We look for the strain along [0001] under uniaxial stress that brings the band gap of BaLiBi (P-62m) to 0.565 eV (tolerance 0.007 eV), using PBE in VASP. Runs are possible only at -1, 0, +1 and +2 %.

A run at 0 % opens the search with 0.479 eV. The value is too low. To learn which way it moves, we run at +1 % as well and obtain 0.525 eV. The last two runs, joined by a straight line, point to about +1.9 %. The next run, at +2 %, the nearest available setting, gives 0.568 eV. With this result inside the tolerance, the search ends. It takes three runs in all.